The aim of this search is to identify, among 13 crystals that contain calcium, one whose bulk modulus equals 131 GPa to within 4 GPa. Each candidate was calculated individually with the unnamed plane-wave code at the PBEsol level.

The following table lists, for each candidate, the formation energy established in earlier calculations.

| candidate | structure | formation energy (eV/atom) |
|---|---|---|
| Ca2Cr2O5 | P4/mmm | -2.3308 |
| Ca6PbBiN2 | Fm-3m | -0.9688 |
| BaCa3Sb2O | I4mm | -1.6842 |
| Ca6GeSnO2 | P4/mmm | -1.6650 |
| Ca3GeSe4 | Pmmm | -1.5637 |
| Ca3La3CdPb | R-3m | -0.2240 |
| Sr2CaF6 | Immm | -3.9465 |
| Ca2ZnO3 | P-3m1 | -2.4491 |
| Ba2Na4SrCaBi4 | C2/m | -0.7155 |
| Ca3MgSe4 | Imm2 | -1.6976 |
| CaInAsO | P6_3mc | -1.4428 |
| Ca2Mg4TeS5 | C2/m | -1.5801 |
| BaSrCa8 | P4/m | 0.0178 |

The choice of the next candidate draws on earlier results for crystals that contain calcium, in which a higher formation energy was mostly accompanied by a lower bulk modulus. Starting with Ca2Mg4TeS5, the calculated bulk modulus is 65 GPa. The result is under the target, so we moved to Ca2ZnO3, a crystal with a lower formation energy (-2.4491 eV/atom). Its value is 133 GPa. This crystal is therefore the one sought, and the search ends here.